# Search over share of P replaced by N for a target shear modulus in BP (zinc blende)

For BP (zinc blende) we set out to find the share of P replaced by N at which its shear modulus reaches 333.9 GPa, within 10.0 GPa, by calculation with PET-OMAD-S in UPET 0.3.1. Our runs are restricted to 0, 33.3, 66.7 and 100 %, which means any answer must come from among these points.

At 33.3 %, the first calculation returned 167.4 GPa. That was lower than wanted, but one run could not show which way to go, so we probed at 0 % as well and found 133.9 GPa. Because the last step had led the wrong way, we reversed direction and ran at 66.7 %, obtaining 214.1 GPa. Because the last step was too short, we took the next one further in the same direction, to 100 %, and obtained 336.8 GPa. This lies within the tolerance, so the search ended here after four runs. The runs suggest, by interpolation, that the precise value of 333.9 GPa would be obtained at around 99.2 %.

To close this part of the report, the table below sets out each run in the order in which it was made.

| share replaced (%) | shear modulus (GPa) |
|---|---|
| 33.3 | 167.4 |
| 0 | 133.9 |
| 66.7 | 214.1 |
| 100 | 336.8 |